### The volume per atom of Cd3TeSe2 (Cmc2_1) as a function of strain along [100] under uniaxial stress

The question here: at what strain along [100] under uniaxial stress does the volume per atom of Cd3TeSe2 (Cmc2_1) reach 30.49 Å³, within 0.02 Å³? We answer it with r2SCAN calculations in the unnamed code. Calculations can be done at -3.6, -2.4, -1.2 and 0 % and at no other settings.

A first run at 0 % comes out at 30.86 Å³. So far the result is too high. We know that stretching a crystal usually gives it more volume. That points us to −2.4 %, and this run gives 30.62 Å³. The last two runs, joined by a straight line, point to roughly −3.7 %. We take −3.6 %, the nearest option, which gives 30.49 Å³. This is within the tolerance, and no further runs are needed.